### Finding the biaxial strain in the (0001) plane at which Na2AgI3 (P-3m1) reaches a target density

Finding the biaxial strain in the (0001) plane at which the density of Na2AgI3 (P-3m1) is 4.86 g/cm³, within 0.01 g/cm³, took several PBEsol calculations in GPAW, which I describe below. Runs are possible only at -0.8, 0, +0.8 and +1.6 %, so that is the set of settings to choose from.

I started at 0 % and got 4.82 g/cm³.

Since the value was too low and stretching a crystal usually lowers its density, the sensible next step was -0.8 %. It gave 4.86 g/cm³. Since this lies within the tolerance, the search was complete after two runs.